The question was what strain along [1-100] under uniaxial stress brings the density of TaWTe2Se2 (P-6m2) to 9.086 g/cm³, give or take 0.008 g/cm³. I searched for the answer with rev-vdW-DF2 in Quantum ESPRESSO. Any run I do has to be at one of -0.8, 0, +0.8 and +1.6 %, as no other settings are possible.

Starting at 0 %, I got a value of 9.059 g/cm³. The value so far was too low. Since stretching a crystal usually lowers its density, I knew which side to go to, and the next run at -0.8 % gave 9.101 g/cm³. I ended without a setting that works. -0.8 % and 0 % are adjacent settings whose results bracket 9.086 g/cm³, yet both miss the tolerance. -0.8 % comes closest at 9.101 g/cm³, and interpolating linearly puts the target near -0.51 %.